This search looks for the strain along [110] under uniaxial stress that gives SiGe2Pb (P-4m2) a volume per atom of 25.69 Å³. The tolerance is 0.01 Å³. Each run uses PBEsol in Quantum ESPRESSO 7.5. Only -3, -2, -1 and 0 % can be used. Other settings are not available for runs.

The first run is at 0 %. It gives 25.85 Å³. So far the result is too high. Since stretching a crystal usually gives it more volume, the search moves to -2 %. That run gives 25.69 Å³. This is within the tolerance. The search ends.